**HfNiSi (half-Heusler): adjusting the strain along [001] under uniaxial stress to reach a given minimum optical phonon frequency**

Using UPET and PET-OMat-S, we look for the strain along [001] under uniaxial stress at which the calculated minimum optical phonon frequency of HfNiSi (half-Heusler) equals 232.99 cm⁻¹, allowing a deviation of 0.70 cm⁻¹. For this task, the runs have been set up at 0, +0.75, +1.5 and +2.25 % and at no other settings.

As a starting point we take +2.25 %, and the result is 231.42 cm⁻¹.

Run one took an extreme setting and fell short. Settings on one side are all that is left. Trying +0.75 % gives 239.27 cm⁻¹.

With the target enclosed by the runs at +0.75 % and +2.25 %, a setting between the two, +1.5 %, is the natural next step. It yields 235.13 cm⁻¹.

Although the target of 232.99 cm⁻¹ lies between the results for +1.5 % and +2.25 %, which are neighbours among the available settings, neither result is close enough to count. The best we can report is +2.25 %, giving 231.42 cm⁻¹. Interpolating linearly between the two results suggests that the target would be reached at about +1.93 %.